Which of the 10 crystals of space group I-42d reaches a band gap of 0.8 eV, within 0.1 eV, follows from calculations with r2SCAN in the unnamed code, run for one candidate at a time. The following table gives the volume per atom of each candidate from earlier calculations.

```
candidate  volume per atom (Å³)
CaLa2S4                  23.576
GaCuTe2                  27.327
LiInSe2                  26.326
Cd2TeSe                  31.900
Sc2GeTe                  32.014
MgHgSe2                  27.823
In2GeTe                  32.755
Hg2TeSe                  32.413
MgSiN2                   10.561
InAuTe2                  33.362
```

In earlier results for crystals of space group I-42d, the band gap is mostly smaller when the volume per atom is larger. The candidates are chosen with this in mind. The search starts with InAuTe2, whose band gap comes out at 0.0 eV. The value is too low, so MgHgSe2, with a smaller volume per atom of 27.823 Å³, comes next and gives 1.2 eV. A straight line through the last two results reaches the target at a volume per atom near 29.669 Å³. Nearest among those left is Cd2TeSe (31.900 Å³), with a result of 1.0 eV. The result exceeds the target. The search moves to a larger volume per atom and takes Hg2TeSe (32.413 Å³), which gives 0.0 eV. The result falls short of the target. The search moves to a smaller volume per atom and takes Sc2GeTe (32.014 Å³), which gives 0.7 eV. The crystal therefore fits the target, which ends the search.